Screening crystals of space group R3m that contain carbon for a target minimum direct gap

Calculations with PBEsol in Quantum ESPRESSO 7.5, one candidate at a time, are used to find which of 13 crystals of space group R3m that contain carbon has a minimum direct gap of 1.1 eV, allowing 0.1 eV. For every candidate, the mean nearest-neighbour distance is known from previous calculations, as the following table shows.

```
candidate  mean nearest-neighbour distance (Å)
Si3Ge2C5                                1.9058
HfC                                     2.1600
NaCSN                                   1.6420
ZrSi3C4                                 1.9225
TaRuCN                                  2.0595
NaAsCO                                  1.7671
SnC                                     2.1775
NaSeCN                                  1.6914
KCNO                                    1.5958
TiSi3C4                                 1.9022
ZrC                                     2.1745
HfSi3C4                                 1.9194
NaPCO                                   1.6802
```

Earlier results for crystals of space group R3m that contain carbon offer a useful guide: among them, a larger mean nearest-neighbour distance mostly goes with a smaller minimum direct gap. That pattern shapes the choice of which candidate to try.

The first candidate is NaPCO, and its minimum direct gap comes out at 3.2 eV. Since the value is above the target, the search moves to a crystal with a larger mean nearest-neighbour distance, namely ZrSi3C4 (1.9225 Å), which gives 1.1 eV. This result is close enough to the target of 1.1 eV, which makes this crystal the one sought.